Searching crystals of space group Fm-3m that contain oxygen for a given elastic constant C44

Calculations with PET-MAD-S 1.6 in UPET are run on 8 crystals of space group Fm-3m that contain oxygen in turn. The aim is an elastic constant C44 of 148 GPa. The tolerance is 4 GPa.

For each candidate, the mean nearest-neighbour distance is already known from earlier calculations. The table shows these values.

| candidate | mean nearest-neighbour distance (Å) |
|---|---|
| Ba2TaBiO6 | 2.23 |
| Ba2MgWO6 | 2.14 |
| Sr2MgWO6 | 2.10 |
| Sr2VAlO6 | 2.05 |
| Ba2CaMoO6 | 2.16 |
| Ba2VGaO6 | 2.10 |
| Ba2LaTaO6 | 2.24 |
| Ba2YTaO6 | 2.22 |

Earlier results for crystals of space group Fm-3m that contain oxygen show that those with a larger mean nearest-neighbour distance mostly have a lower elastic constant C44. This guides the choice of candidates.

1. The search starts with Sr2MgWO6. The result is 95 GPa.
2. The value falls short of the target. A crystal with a smaller mean nearest-neighbour distance is chosen next: Sr2VAlO6, at 2.05 Å. It gives 149 GPa.

Its result matches the target of 148 GPa within the tolerance. This crystal is the one sought.